We search for the biaxial strain in the (010) plane that brings the volume per atom of Si15Ge (Amm2) to 20.19 Å³ ± 0.03 Å³. All runs use Tersoff in LAMMPS 22 Jul 2025. The choice of setting is limited to -2.4, -1.6, -0.8 and 0 %.

At -1.6 %, the first run gives 19.75 Å³. So far the value is too low. We know that stretching a crystal usually gives it more volume. The search therefore moves to -0.8 % and obtains 19.97 Å³. From a straight line through the last two points, the target lies at about 0.00 %. The run at 0 % gives 20.18 Å³. That is close enough to 20.19 Å³. No further runs are needed.